Calculations with PBEsol in the unnamed plane-wave code serve to determine the share of Al replaced by Ga at which MnAl (P4/mmm) reaches a lattice parameter c of 3.4294 Å, within 0.0020 Å. The accessible settings are limited to 0, 5, 10 and 25 %, and no intermediate values can be run.

The first run, at 10 %, gives 3.4413 Å.

To find the direction, a second run is made at 5 %, because the first value is too high. The result is 3.4303 Å.

That result lies within the tolerance, so the search stops here after two runs.